The aim of this numerical experiment is to find, among 13 crystals that contain iron, one whose transverse speed of sound is 2.76 km/s within 0.06 km/s. The transverse speed of sound is calculated with MACE-MPA-0 in MACE 0.3.16, one candidate at a time.

For each candidate, the mean nearest-neighbour distance is already known from previous calculations, as the table shows.

```
candidate             mean nearest-neighbour distance (Å)
MnFe4Co6Ni4Pd (Fmmm)                                2.505
Fe2CoPt (P-6m2)                                     2.544
FeCo2Pd (P2_1/m)                                    2.505
Li6FeCl8 (Fm-3m)                                    2.541
Mn2FeCo (Pmm2)                                      2.443
Fe2Ni3Au3 (P-4m2)                                   2.650
FeCoPt (I4mm)                                       2.558
Fe3Pd (C2/m)                                        2.575
Fe6Ni2AsP3 (Pm)                                     2.230
MnFePt6 (P4/mmm)                                    2.763
AlFe2BiO6 (R3)                                      2.001
FeNi3 (Cu3Au type)                                  2.508
CrFeB8 (P2/m)                                       1.781
```

Among crystals that contain iron, a larger mean nearest-neighbour distance has in earlier results mostly gone together with a lower transverse speed of sound. The search uses this to decide which candidate to try.

For AlFe2BiO6, with which the search opens, the result is 3.07 km/s. Because the last result is too high, we move to Fe6Ni2AsP3, whose mean nearest-neighbour distance of 2.230 Å is larger. The calculation yields 2.75 km/s. The crystal therefore matches the target within the tolerance and is the one the search was looking for.